The workflow calculates the electronic permittivity of 12 crystals that contain titanium, one at a time. It stops when a result lies within 0.040 of 5.925. The calculations use r2SCAN in the unnamed code.

Each candidate has a band gap from earlier calculations. These values are collected in the following table.

\begin{tabular}{lrr}
\hline
candidate & structure & band gap (eV) \\
\hline
TiO2 & rutile & 2.22 \\
BaTiO3 & R3m & 2.88 \\
SrTiO3 & I4/mcm & 2.31 \\
BaTiO3 & P4mm & 2.23 \\
Ba2ZrTiO6 & Fm-3m & 2.81 \\
ThTi2O6 & C2/m & 3.44 \\
Ti3SnO8 & Immm & 2.21 \\
Ba2TiSnO6 & Fm-3m & 3.41 \\
BaTiO3 & Amm2 & 2.66 \\
TiSnO3 & P4mm & 1.24 \\
TiO2 & I4\_1/amd & 2.53 \\
PbTiO3 & P4mm & 2.15 \\
\hline
\end{tabular}

Earlier results cover crystals that contain titanium. They show that a larger band gap mostly comes with a lower electronic permittivity. The workflow uses this to pick candidates.

The first candidate is Ba2TiSnO6. Its electronic permittivity comes out as 4.869. The target is higher than this result. The next choice is SrTiO3, whose band gap is smaller, at 2.31 eV. It gives 5.648. Fitting a straight line to the last two results gives a band gap of about 1.92 eV. Of the candidates left, PbTiO3 is closest, with 2.15 eV. It yields 5.941. This crystal meets the tolerance. The search among candidates is complete.